# In search of the right biaxial strain in the (0001) plane: the volume per atom of AlGaInN3 (P3m1)

The aim here is to find the biaxial strain in the (0001) plane at which AlGaInN3 (P3m1) attains a volume per atom of 12.603 Å³, to within 0.030 Å³. The answer comes from calculations with PBE, run in GPAW 26.7.0. Within this study, a crystal can be computed at -1.5, -0.75, 0, +0.75 and +1.5 % only.

An initial run is made at 0 %, and it gives 12.869 Å³. It is well established that stretching a crystal usually gives it more volume. As the current result was too high, the setting -0.75 % was the sensible next choice, and it returned 12.728 Å³. On a linear estimate from the last two runs, the target lies near -1.41 %. The nearest setting on offer is -1.5 %, with a result of 12.589 Å³. That is close enough to the target of 12.603 Å³, so the search stops after three runs.